Crystals of space group P3m1 that contain molybdenum: search by maximum zone-centre phonon frequency without LO shift

Among 11 crystals of space group P3m1 that contain molybdenum, we look for a maximum zone-centre phonon frequency without LO shift of 376 cm⁻¹, within 10 cm⁻¹. One candidate at a time, PET-OMat-S calculations in UPET give the maximum zone-centre phonon frequency without LO shift.

The following table gives the bulk modulus of the candidates, taken from earlier calculations.

| candidate | bulk modulus (GPa) |
|---|---|
| TiCrMoN3 | 253.37 |
| VMoC | 234.71 |
| Ti2Fe8WMo | 145.25 |
| TaVMoP3 | 186.92 |
| Ta3Mo3Si2C4 | 247.08 |
| HfMoCN | 286.64 |
| Ta2ReMoP4 | 210.48 |
| NbMoCN | 304.15 |
| Ti2TaCo8Mo | 184.75 |
| CrMoCN | 302.00 |
| Co8NiMo | 188.69 |

Earlier results for crystals of space group P3m1 that contain molybdenum suggest a rule of thumb. If the bulk modulus is higher, the maximum zone-centre phonon frequency without LO shift is mostly higher as well, and this steers the search.

Our first calculation, for CrMoCN, yields 632 cm⁻¹. This is too high, so we move to a crystal with a lower bulk modulus: Ta2ReMoP4, with 210.48 GPa. It gives 451 cm⁻¹. Fitting a straight line to the last two results gives about 172.56 GPa for the bulk modulus. The closest candidate left is Ti2TaCo8Mo (184.75 GPa), which yields 370 cm⁻¹. So this crystal is the one we look for, found after three runs.